We look for the share of Bi replaced by Sb that brings the lattice parameter c of Bi (R-3m) to 11.9482 Å, with a tolerance of 0.0400 Å, using HSE06 calculations in the unnamed code. The runs are restricted to 0, 12.5, 50, 87.5 and 100 %, and no other settings can be used.

The first calculation is made at 12.5 % and gives 12.2539 Å. The result is above the target. To find which way to go, we make a second run at 87.5 %, which gives 11.7445 Å. A straight line through the last two runs reaches the target at about 58 %. The nearest available setting is 50 %, which gives 11.9507 Å. This result is close enough to the target, so no further runs are needed.